Target: a mean nearest-neighbour distance of 1.977 Å within 0.001 Å for BP (zinc blende). Variable: biaxial strain in the (001) plane. Calculations: PBE, VASP. Given: calculations can be carried out at 0, +0.8, +1.6 and +2.4 % and at no intermediate or further setting.

Run 1 (+1.6 %): 1.985 Å. The value is too high. Given that stretching a crystal usually moves its atoms apart, the appropriate next setting is +0.8 %. The run with +0.8 % gives 1.977 Å. This is close enough to the target, and the search ends here after two runs.